### TiTaMoC3 (P3m1) and the pressure needed for a target lattice parameter c

To find where the lattice parameter c of TiTaMoC3 (P3m1) comes to 7.512 Å, within 0.006 Å, we vary the pressure and calculate each setting with r2SCAN in GPAW. Each candidate setting must come from this list: 0, 4, 8, 12 and 16 GPa.

At 16 GPa, the calculation returns 7.468 Å. The value so far is too low. Since pressure usually shortens the lattice parameters, the next run moves to 12 GPa, which gives 7.495 Å.

Drawing a straight line through the two latest points puts the target near 9.5 GPa. At 8 GPa, the nearest setting we can use, the value is 7.524 Å. The search ends without a match. Settings 8 GPa and 12 GPa sit next to each other and their results enclose the target of 7.512 Å, but each falls outside the tolerance. The best available is 8 GPa, giving 7.524 Å. Interpolating linearly between the two puts the target at roughly 9.7 GPa.